We want the biaxial strain in the (010) plane that brings the density of CdHgTeSe (Pmm2) to 7.26 g/cm³, give or take 0.02 g/cm³. Calculations with Stillinger-Weber, run in LAMMPS 22 Jul 2025, are used to find it. For reference, the available settings are -4.5, -3, -1.5 and 0 %, and no others.

A first calculation at 0 % comes out at 7.01 g/cm³. Because stretching a crystal usually lowers its density, and the current value is too low, -1.5 % is the setting to try next. It gives 7.13 g/cm³.

On a straight line through the last two results, the target would lie at about -3.1 %. The nearest setting to hand is -3 %. It gives 7.25 g/cm³. This meets the target of 7.26 g/cm³ to within the tolerance, and the search ends.